For BaLaPbPO6 (F-43m), we search for the biaxial strain in the (001) plane that gives a volume per atom of 13.84 Å³, with a tolerance of 0.03 Å³. The calculations use PBEsol in VASP 6.6.1. You can pick from 0, +1, +2 and +3 %, and no other settings are possible for the runs.

The first setting is +1 %, which gives 13.64 Å³.

It helps to remember that stretching a crystal usually gives it more volume. Our value is too low, so +2 % is the next setting on the right side, and it gives 13.82 Å³. The result lies within the tolerance, which completes the search.